### Which of the crystals of space group C2/m has the wanted bulk modulus

Which of 10 crystals of space group C2/m has a bulk modulus of 37.57 GPa, within 1.00 GPa? We answer this by calculating the bulk modulus with PET-OMat-S+D3(BJ) in UPET 0.3.1, one candidate after the other.

For each candidate, the volume per atom is already available from earlier calculations. The values are as follows.

| candidate | volume per atom (Å³) |
|---|---|
| YSc2N3 | 12.3 |
| InS | 22.4 |
| InSe | 25.3 |
| ZrHf2S6 | 21.6 |
| ZrHfS4 | 21.7 |
| Sb2TeSeS | 27.4 |
| InTe | 30.5 |
| ZrHfN2Cl2 | 17.0 |
| RbKLa2Se4 | 32.4 |
| K2MgFeF6 | 13.8 |

In earlier results for crystals of space group C2/m, the bulk modulus has mostly been lower where the volume per atom is larger, so the volume per atom serves as a guide for picking candidates.

Our first calculation, for RbKLa2Se4, gives a bulk modulus of 34.46 GPa.

Since the value is too low, we pick InTe, whose volume per atom is smaller at 30.5 Å³. The calculation gives 31.87 GPa.

Here the rule of thumb fails: the result for InTe lies further from the target. The volume per atom is only part of the picture, and the search continues. Since the value is too low, we pick InSe, whose volume per atom is smaller at 25.3 Å³. The calculation gives 26.43 GPa.

Against the rule of thumb, InSe takes us further from the target. Clearly other factors matter besides the volume per atom, so the search continues. Since the value is too low, we pick InS, whose volume per atom is smaller at 22.4 Å³. The calculation gives 37.25 GPa.

This crystal therefore meets the target of 37.57 GPa, and the search is complete after four runs.